### Finding the pressure that gives ZnPt (P4/mmm) the longitudinal speed of sound I want

To find the pressure at which ZnPt (P4/mmm) has a longitudinal speed of sound of 4.534 km/s (within 0.010 km/s), I ran a series of PBEsol calculations with VASP. Runs are only possible at 0, 2.5, 5 and 7.5 GPa, so the answer has to come from one of those settings.

Starting at 0 GPa, the calculation yields 4.428 km/s. The first run used the setting at the very end of the range, and its result was too low, so the search continued with the settings on the only side left, beginning with 5 GPa. It gave 4.624 km/s. A straight line through the last two runs reaches the target at about 2.7 GPa. The nearest available setting is 2.5 GPa, which gives 4.529 km/s. This is close enough to the target of 4.534 km/s, and the search ends after three runs.